Matching a specified density among crystals that contain phosphorus

Target: density of 4.62 g/cm³, tolerance 0.07 g/cm³. Candidates: 14 crystals that contain phosphorus. Method: HSE06. Program: VASP. Calculations are made one candidate at a time.

Candidates and their known mean atomic mass:

```
candidate,structure,mean atomic mass (u)
Al5InP6,P3m1,36
ZnSnAsP,P-4,72
Be2SiGeAs3P,P1,47
ZnPCN,Fdd2,31
Zn2GeSnP4,I-4,56
AlBPN,P3m1,21
Zn3P2,P4_2/nmc,52
Zn2Si2As3P,C2,55
Al3GaIn6P10,C2,57
InPF6,R-3,32
AlGaIn3P5,C222_1,60
Cd2SiGeP4,I-4,56
CaMgPb2P4,P222_1,75
Ga4SbP3,P6_3mc,62
```

Among crystals that contain phosphorus, a higher mean atomic mass has mostly gone with a higher density in earlier results. The next candidate is chosen on this basis.

The first candidate is Al3GaIn6P10. Its density is 4.07 g/cm³.

The value is too low. ZnSnAsP, with its higher mean atomic mass of 72 u, is calculated next and yields 5.00 g/cm³.

Linear estimate: target at mean atomic mass ≈ 66 u. Nearest remaining candidate: Ga4SbP3, mean atomic mass 62 u. Result: 4.61 g/cm³.

This crystal is the one sought, and the search ends.